Finding the pressure that gives MgCdSn2O4 (Pm) the wanted band gap

The task is to find out at which pressure the band gap of MgCdSn2O4 (Pm) equals 1.004 eV, within 0.020 eV, using calculations with HSE06@PBE in GPAW 26.7.0. Keep in mind that the structures were first relaxed with PBE+D3(BJ), and only then were the values calculated with another method. Only the settings 0, 4, 8 and 12 GPa can be used for the runs, so we have to pick from this list.

For a start, we try 0 GPa, which gives 1.258 eV.

Here is what we know so far: the first run used the end of the range, and its value is too high. The remaining settings all lie on one side of it. Trying 8 GPa next, we get 0.890 eV.

Following a straight line through the last two runs, the target should be at about 5.5 GPa. So we try 4 GPa, the nearest available setting, and get 1.010 eV.

This result is within the tolerance, and we are done after three runs.